The aim here is to find the share of Ni replaced by Pt at which LaNi5 (P6/mmm) has a lattice parameter c of 4.44 Å, give or take 0.02 Å. Each run uses optB88-vdW in VASP. Runs can be done only at 0, 20, 60, 80 and 100 %, and at no other settings.

At 0 %, the first result is 3.97 Å. Run one used an extreme setting, and its value was too low. That leaves settings on one side only, and 60 % comes next, giving 4.26 Å. A straight line through the last two runs reaches the target at about 97 %. The nearest available setting is 100 %, which gives 4.45 Å. So the answer is 100 %, with a result of 4.45 Å. It took three runs to get there.